Finding the pressure that gives LiLaTi2O6 (I-42m) a chosen mean nearest-neighbour distance

For LiLaTi2O6 (I-42m), we search for the pressure that brings the mean nearest-neighbour distance to 2.044 Å, allowing a deviation of 0.001 Å. All runs use PBE in Quantum ESPRESSO 7.5. Only the following settings are available for runs: 0, 1.5, 3 and 4.5 GPa.

A first calculation at 0 GPa yields 2.059 Å. At this stage the value is too high. Physics helps with the next step: pressure usually brings the atoms closer together. We therefore choose 1.5 GPa, which gives 2.053 Å. Not far enough yet. The next setting along the same direction is 3 GPa, and it gives 2.048 Å. The linear estimate from the last two runs is about 4.2 GPa. The nearest setting we can use is 4.5 GPa, and it yields 2.042 Å. The available settings 3 GPa and 4.5 GPa are neighbours, and the target of 2.044 Å lies between their results, yet neither result is within the tolerance. The closest of the two is 4.5 GPa, with 2.042 Å. A straight line between the two results reaches the target at about 4.0 GPa.